CrP (Pnma): finding the biaxial strain in the (001) plane that gives a chosen density

For CrP (Pnma), the aim is a density of 5.777 g/cm³ within 0.010 g/cm³. The biaxial strain in the (001) plane is varied, and each setting is calculated with PBEsol in VASP 6.6.1. The calculations are restricted to the following settings: -0.75, 0, +0.75 and +1.5 %.

A first calculation at 0 % gives a value of 5.875 g/cm³. With the value too high, the choice of the next setting follows from the fact that stretching a crystal usually lowers its density. Accordingly, +0.75 % is tried next, and it yields 5.815 g/cm³. From a straight line through the latest two values, the target falls at roughly +1.23 %. Running the nearest setting, +1.5 %, gives 5.756 g/cm³. No setting among those available is within the tolerance. The results for the neighbouring settings +0.75 % and +1.5 % enclose the target of 5.777 g/cm³, and the nearer one is +1.5 % with 5.756 g/cm³. If the result varies linearly between them, the target corresponds to about +1.23 %.